We search among 9 crystals that contain antimony for a crystal with a band gap of 2.86 eV, within 0.10 eV. We calculate the band gap for one candidate at a time with PBEsol in VASP.

The table below gives the formation energy of every candidate from earlier calculations.

| candidate | formation energy (eV/atom) |
|---|---|
| GaInSbAs (Pmc2_1) | -0.124 |
| BaSrScSbO6 (R3) | -2.816 |
| AlGaInBiSb4 (Ama2) | 0.061 |
| LaIn2SbO6 (R32) | -1.914 |
| TaSbO4F2 (I-42m) | -2.221 |
| Gd2GaAu2Sb (P-6m2) | -0.807 |
| Ga3SbS4 (I4/mmm) | -0.321 |
| AlBiSbAs (R3m) | 0.110 |
| Al8Ga2Sb5AsP4 (C2) | -0.243 |

The choice of candidates follows a trend seen in earlier results for crystals that contain antimony. In these, a higher formation energy usually comes with a smaller band gap.

1. Our first calculation, for Ga3SbS4, gives 0.00 eV.
2. A lower formation energy should raise the result, so we calculate BaSrScSbO6, with -2.816 eV/atom, and find 3.66 eV.
3. A linear estimate from the last two results places the target near a formation energy of -2.271 eV/atom. The nearest remaining candidate, TaSbO4F2 with -2.221 eV/atom, yields 1.92 eV.

After three runs, we close the search without a suitable crystal. To meet the target of 2.86 eV, the crystal needs a formation energy between -2.816 eV/atom and -2.221 eV/atom according to the data and the search rule. No remaining candidate falls in this interval, and BaSrScSbO6 comes closest at 3.66 eV.